**Which of the crystals that contain selenium has the wanted longitudinal speed of sound**

Which of 11 crystals that contain selenium has a longitudinal speed of sound of 4.77 km/s, within 0.10 km/s? Calculations in VASP 6.6.1 with r2SCAN answer this, one candidate after another.

The mean nearest-neighbour distance of every candidate is known from earlier calculations. It is shown below.

\begin{tabular}{lr}
\hline
candidate & mean nearest-neighbour distance (Å) \\
\hline
CdHg2Se3 (Cmc2\_1) & 2.67 \\
Ga4SeC2S (I-4) & 2.11 \\
In2AgAsSe2 (I-4m2) & 2.63 \\
AlCdSbSe (R3m) & 2.55 \\
Hg4TeSe3 (Pmm2) & 2.70 \\
NdSe (rock salt) & 3.01 \\
Sn4TeSe3 (Cmmm) & 3.02 \\
Ba2AlOsSe6 (Fm-3m) & 2.71 \\
TiSe (WC type) & 2.60 \\
Pb3TeSeS (P3m1) & 3.08 \\
Pt4SeS3 (Pm-3m) & 2.54 \\
\hline
\end{tabular}

Within crystals that contain selenium, crystals with a larger mean nearest-neighbour distance mostly show a lower longitudinal speed of sound. This comes from earlier results. It guides which candidate we try. The search begins with Ba2AlOsSe6, which gives 3.94 km/s. The value is too low. We therefore choose a crystal with a smaller mean nearest-neighbour distance. That crystal is Pt4SeS3, with 2.54 Å. It gives 4.21 km/s. The last two results define a straight line. That line reaches the target at a mean nearest-neighbour distance of about 2.19 Å. Of the candidates left, Ga4SeC2S is nearest (2.11 Å). It yields 6.17 km/s. This search did not find a suitable crystal. For the target of 4.77 km/s, the wanted mean nearest-neighbour distance should lie between 2.11 Å and 2.54 Å. This range follows from the results so far and from the rule used in the search. No candidate still to be tried falls in it. The closest result in three runs was 4.21 km/s, found for Pt4SeS3.